## Determination of the share of Si replaced by Sn at which SiC (zinc blende) attains a prescribed longitudinal speed of sound

The share of Si replaced by Sn at which the longitudinal speed of sound of SiC (zinc blende) reaches 12.05 km/s, within 0.30 km/s, is determined from calculations with PBEsol in VASP 6.6.1. Runs are possible at 0, 25, 50, 75 and 100 % only, and no other settings were considered.

A first run at 100 % gives 6.09 km/s. With the first run placed at the extreme setting and its value too low, all remaining candidates lay on one side. Of these, 50 % was calculated next and yielded 7.83 km/s. Although the last step was in the correct direction, it was too small. A run at 25 %, further along, yields 9.34 km/s. The change moved the result towards the target without reaching it, so the setting is advanced further to 0 %. This gives 12.10 km/s. This is within the tolerance of the target, 12.05 km/s, and the search was ended after four runs. The setting that would give exactly 12.05 km/s is estimated by interpolation to be about 0.5 %.